This brief looks among 11 crystals of four elements for one with a formation energy of -3.159 eV/atom, with a tolerance of 0.100 eV/atom. Runs use r2SCAN in the unnamed code, one candidate at a time. Earlier calculations give the volume per atom of each candidate:

```
candidate            volume per atom (Å³)
YScAl2O6 (I-42m)                    9.684
ZrSiSnC (P3m1)                     19.186
AlIn3P3N (P3m1)                    21.721
AlGa3As2P2 (R3m)                   21.527
BeCdSeS (Pmm2)                     20.858
Mg4Si3SnN8 (R3m)                   11.548
Mg3SnTe2S2 (P4/mmm)                24.266
ZrTi2NbN4 (P4mm)                   10.527
In2CuBiSe2 (I-4m2)                 28.852
Ta2Nb5VN8 (P3m1)                   12.754
Hg6TeSe3S2 (P2)                    27.473
```

Earlier results for crystals of four elements show that those with a larger volume per atom mostly have a higher formation energy. I use this to guide the choice.

1. The first candidate is Mg4Si3SnN8, and its formation energy comes out as -0.811 eV/atom.
2. Above the target, so the next candidate should have a smaller volume per atom. YScAl2O6, at 9.684 Å³, gives -3.495 eV/atom.
3. A straight line through the last two results puts the target at a volume per atom of about 9.917 Å³. Of those left, ZrTi2NbN4 comes nearest (10.527 Å³), and it gives -1.700 eV/atom.

The search closes without a hit. Aiming at -3.159 eV/atom, I expected the wanted volume per atom to fall between 9.684 Å³ and 10.527 Å³, following the results so far and the search rule. No candidate left untried falls in that range. My closest result was -3.495 eV/atom, for YScAl2O6.